# Among crystals with the Heusler structure, one crystal with the wanted density

Which of 15 crystals with the Heusler structure has a density of 13.3 g/cm³, within 0.3 g/cm³? The density is calculated with r2SCAN in the unnamed plane-wave code, one candidate at a time.

The table below gives the known mean atomic mass of every candidate.

| candidate | mean atomic mass (u) |
|---|---|
| AlRu2W | 103.24 |
| LiPd2Sn | 84.62 |
| TmInCu2 | 102.71 |
| V2FeW | 85.39 |
| ZrAlNi2 | 58.90 |
| TiAlNi2 | 48.06 |
| ScGa2Ru | 71.37 |
| Zn2AgAu | 108.90 |
| Ta2RuW | 161.70 |
| Ti2NbPt | 95.93 |
| TiAlRu2 | 69.25 |
| Al2NiRh | 53.89 |
| InFeCo2 | 72.13 |
| HfAlNi2 | 80.71 |
| Al2CoIr | 76.28 |

Earlier results for crystals with the Heusler structure show that those with a higher mean atomic mass mostly have a higher density. This guides the choice of candidates.

The first candidate is Al2NiRh, whose density comes out as 7.1 g/cm³.

As the value is below the target, Zn2AgAu is tried next, having a higher mean atomic mass (108.90 u). It yields 11.7 g/cm³.

The result falls short of the target, so the search turns to a higher mean atomic mass. With Ta2RuW, whose mean atomic mass is 161.70 u, the value is 16.6 g/cm³.

Status: no match. Wanted mean atomic mass: between 108.90 u and 161.70 u, as inferred from the results so far and the search rule. Untried candidates in that range: none. Closest result: Zn2AgAu, 11.7 g/cm³.